Finding a crystal with a set surface energy among films with (110) faces that contain copper

Which of 10 films with (110) faces that contain copper reaches a surface energy of 1.881 J/m²? A deviation of up to 0.060 J/m² is accepted. The candidates are calculated one after the other, using r2SCAN in VASP. For each candidate, the mean nearest-neighbour distance was calculated earlier. The table below collects these values.

| candidate | crystal structure | film | mean nearest-neighbour distance (Å) |
|---|---|---|---|
| InCuTe2(110) | I-42d | 6.7 Å | 2.59 |
| Al2CuIr(110) | Cmme | 6.4 Å | 2.51 |
| ZnCu2GeSe2S2(110) | Pmn2_1 | 10.0 Å | 2.28 |
| TlCuSe2(110) | I-42d | 6.2 Å | 2.41 |
| GaCuS2(110) | I-42d | 11.3 Å | 2.25 |
| Al3NiCuPt(110) | P4mm | 8.4 Å | 2.50 |
| Zr2Cu(110) | I4/mmm | 9.0 Å | 2.75 |
| Ti2AlCu(110) | Pmmm | 6.9 Å | 2.66 |
| Cu2AgPt(110) | Pmm2 | 6.6 Å | 2.59 |
| CuAg(110) | P4/nmm | 4.0 Å | 2.49 |

For films with (110) faces that contain copper, earlier results link the mean nearest-neighbour distance to the surface energy. A larger mean nearest-neighbour distance mostly means a higher surface energy. Candidates are chosen accordingly. InCuTe2(110) is calculated first. It gives 0.344 J/m². The result falls short. The search moves to a larger mean nearest-neighbour distance. The candidate is Zr2Cu(110), at 2.75 Å. The result is 1.863 J/m². This is the crystal looked for. The search concludes.